## Biaxial strain in the (001) plane needed to reach a target strain normal to the plane for Ti3Te4 (C2/m)

For Ti3Te4 (C2/m), runs with PBE in VASP search for the biaxial strain in the (001) plane that brings the strain normal to the plane to -0.24 %, within 0.05 %. Sampling is restricted to -1, -0.5, +0.5 and +1 %, with nothing in between.

The search begins at -1 %, with a result of 0.54 %. It is known that a crystal that is stretched in a plane usually gets thinner across it. With the current value too high, that points to -0.5 %, and the run there gives 0.27 %.

Drawing a straight line through the last two points puts the target near +0.44 %, so +0.5 % comes next and gives -0.27 %. This falls within the tolerance, so the search for -0.24 % ends with three runs.